Using CP2K and optB88-vdW, the band gap of 8 crystals that contain sulfur is calculated candidate by candidate until one reaches 2.114 eV within 0.090 eV. The mean atomic mass of each candidate is already known and listed below.

```
candidate	structure	mean atomic mass (u)
SO2	Aea2	21.35
Na3PS4	I-43m	28.52
GeSn3Se3S5	Pm	68.83
SiS2	Ibam	30.74
NbW3Se3S5	P3m1	86.80
ZnCd3SeS3	Cm	72.22
Zn2CdSeS2	I-4m2	64.38
Li2TaNbS6	R3	48.01
```

Earlier results for crystals that contain sulfur show that those with a higher mean atomic mass mostly have a smaller band gap. This guides the choice of the next candidate. Starting with Li2TaNbS6, the calculation gives a band gap of 0.843 eV. To bring the value up, the next candidate has a lower mean atomic mass: SO2 (21.35 u). It returns 2.548 eV. Drawing a straight line through the last two points suggests a mean atomic mass of roughly 28.14 u. We take Na3PS4, with 28.52 u, and obtain 2.077 eV. This is the crystal we were looking for, so the search ends.